Target defect formation energy within a group of point defects in crystals that contain nitrogen

Target: a defect formation energy of 7.8 eV, within 0.4 eV. Candidates: 14 point defects in crystals that contain nitrogen. Each is calculated in turn with LDA in VASP 6.6.1.

From earlier calculations, the candidates have the following values of outward shift of the neighbours.

```
candidate	crystal structure	defect	mean outward shift of neighbours (Å)
AlGa4InN6	Cm	Ga vacancy (site 4 of 4), cell of 35 atoms	0.2
GaInN2	P3m1	N vacancy (next to 3 Ga and 1 In), cell of 35 atoms	0.0
Hf5CN4	R-3m	Hf vacancy (site 3 of 3), cell of 29 atoms	0.1
YSc4InN6	Cmmm	N vacancy (site 1 of 4), cell of 23 atoms	0.0
HfNbCN	R3m	Nb vacancy, cell of 27 atoms	0.1
Al5GaN6	Cm	Ga-on-Al antisite (site 1 of 5), cell of 36 atoms	0.0
GaAl3N4	P-43m	Al vacancy, cell of 31 atoms	0.2
Si5GeN8	Pm	N vacancy (site 2 of 8), cell of 27 atoms	-0.1
YScN2	C2/m	Sc-on-Y antisite (site 2 of 2), cell of 24 atoms	-0.1
NbW2C2N	P3m1	W vacancy (next to 3 C and 3 N), cell of 23 atoms	0.1
Si9Ge3N16	P1	N vacancy (site 8 of 16), cell of 27 atoms	-0.1
AlGa2In3N6	P31m	Ga-on-In antisite, cell of 36 atoms	-0.2
ZrHfMoN3	P3m1	Hf vacancy (site 1 of 2), cell of 47 atoms	0.1
Sc7AlN8	Cmmm	Sc vacancy (site 2 of 3), cell of 31 atoms	0.1
```

Among point defects in crystals that contain nitrogen, those with a larger outward shift of the neighbours mostly have a higher defect formation energy. The search uses this.

First candidate: the N vacancy in Si9Ge3N16, with 6.0 eV. The result is below the target. The N vacancy in GaInN2 has a larger outward shift of the neighbours (0.0 Å) and is tried next. It gives 3.1 eV. The rule of thumb fails for the N vacancy in GaInN2. Its result lies further from the target. Other things than the outward shift of the neighbours matter too. Search continues. With the value below the target, a candidate with a larger outward shift of the neighbours is needed, and the Ga vacancy in AlGa4InN6 (0.2 Å) gives 7.9 eV. This crystal meets the target. Done.